**Screening crystals that contain hafnium for a given effective electron mass**

The aim is to find, among 10 crystals that contain hafnium, one whose effective electron mass equals 0.69 mₑ within 0.04 mₑ. Candidates are calculated one at a time with PBE, using CP2K. Values of band gap for all candidates, known from earlier calculations, are collected in the table below.

| candidate | band gap (eV) |
|---|---|
| Zr2HfTi2O10 (R-3m) | 1.732 |
| Zr3HfO8 (P2) | 4.297 |
| ZrHf3S8 (Pmm2) | 0.763 |
| CaLa2HfO6 (P2_1/c) | 4.830 |
| HfGeO4 (Ima2) | 3.825 |
| HfTiSe4 (I4_1/amd) | 0.737 |
| HfCd4SnO8 (P2/m) | 0.842 |
| CaHf2PbO6 (Pmm2) | 3.231 |
| HfTiPb2O6 (Fm-3m) | 2.310 |
| ZrHf2Si4SnO16 (Immm) | 2.030 |

The choice of candidates follows a trend from earlier results for crystals that contain hafnium: a larger band gap mostly comes with a larger effective electron mass.

The calculation begins with Zr2HfTi2O10 and yields 1.54 mₑ.

To lower the result, we select HfTiSe4, with a smaller band gap of 0.737 eV. Its value is 0.70 mₑ.

It is the crystal that was looked for, and the search ends here.